Goal: among 12 crystals of three elements, find one with a minimum direct gap of 4.685 eV, within 0.200 eV. Minimum direct gap is calculated one candidate at a time with HSE06+D3(BJ) in VASP 6.6.1. The crystal structures used here had been relaxed with PBE. Available beforehand: mean atomic mass for every candidate.

```
candidate,structure,mean atomic mass (u)
AlInS3,R3c,47.6
Al4As3P,Cm,45.5
AlB3N4,R3m,14.4
CaMgH4,P2_1/m,11.4
CaCuF3,P2/m,32.1
Zn6Se5S,P3m1,68.3
AlIn5N6,P3m1,57.1
AlGa2As3,P3m1,65.2
CsSnF3,cubic perovskite,61.7
Mg2SiO4,spinel,20.1
CsPbF3,cubic perovskite,79.4
K6Br4O,R-3c,51.8
```

Earlier results for crystals of three elements show that a higher mean atomic mass mostly comes with a smaller minimum direct gap. This guides the choice of candidate. Starting with K6Br4O, the minimum direct gap comes out as 2.851 eV. The result is below target, so CaCuF3, with a lower mean atomic mass of 32.1 u, is next. It gives 4.557 eV. The result is close enough to 4.685 eV, so this crystal is the one. Search finished.